Selection from crystals that contain yttrium by refractive index

Among 10 crystals that contain yttrium, one with a refractive index of 1.4, within 0.1, was sought. Each candidate was calculated in turn with PBEsol in VASP. Earlier calculations had already given the minimum direct gap of every candidate. These values are listed below.

| candidate | minimum direct gap (eV) |
|---|---|
| YF3 (R-3c) | 7.3 |
| YAlO3 (I4/mcm) | 3.6 |
| Na3CaYS4 (P-43m) | 3.1 |
| YAgS2 (P3m1) | 2.1 |
| YGaN2 (R-3m) | 1.9 |
| YGaO3 (P6_3/mmc) | 3.0 |
| YNbO4 (P2_1) | 2.9 |
| YAlO3 (R-3c) | 5.1 |
| YTaO4 (Cmmm) | 2.7 |
| Y2Ge2O7 (C2/m) | 4.0 |

Among crystals that contain yttrium, earlier results had shown that the refractive index was mostly lower where the minimum direct gap was larger. The candidates were picked with this in mind. The search began with YAlO3 (R-3c), which gave 2.1. Being too high, the result pointed to a larger minimum direct gap. YF3 (7.3 eV) was calculated next and gave 1.4. This was the crystal that was sought, and the search stopped after two runs.